This section describes a search among 12 crystals of space group Fd-3m for a density of 7.524 g/cm³, with a tolerance of 0.200 g/cm³. Calculations are performed with r2SCAN in VASP, one candidate at a time. The mean atomic mass of each candidate is already known and is listed in the following table.

| candidate | mean atomic mass (u) |
|---|---|
| Si3As4 | 55 |
| CsOs2O6 | 68 |
| Ni3S4 | 43 |
| Pb2P2O7 | 53 |
| LiGa | 38 |
| Os2Bi2O7 | 83 |
| Si3N4 | 20 |
| LiIn | 61 |
| LiAl | 17 |
| TaAgO3 | 67 |
| Ti2Bi2O7 | 57 |
| Os2Sb2O7 | 67 |

Candidates are selected using a trend found in earlier results for crystals of space group Fd-3m: those with a higher mean atomic mass mostly have a higher density. The first candidate is Ni3S4, for which a density of 4.886 g/cm³ is obtained. A higher mean atomic mass is sought in the next candidate because the last result lies below the target. This leads to LiIn, with 61 u, which gives 5.126 g/cm³. This result is below the target, so a crystal with a higher mean atomic mass is taken next: CsOs2O6, whose mean atomic mass is 68 u. It gives 7.649 g/cm³. The target is thereby met within the tolerance, and this crystal is taken as the one looked for.